The aim is a volume per atom of 25.76 Å³ (tolerance 0.05 Å³) for Si3Sn (Fmm2), to be reached by adjusting the biaxial strain in the (010) plane. All runs are carried out with SIESTA at the PBE level. Calculations are available only at the settings -1.5, -0.75, 0, +0.75 and +1.5 %.

The search is begun at 0 %, where 25.52 Å³ is found.

Because stretching a crystal usually gives it more volume, a value that is too low indicates on which side the search should continue. Accordingly, +0.75 % is tried next, and 25.76 Å³ is obtained. The target of 25.76 Å³ is thus reached within the tolerance, and the search ends here.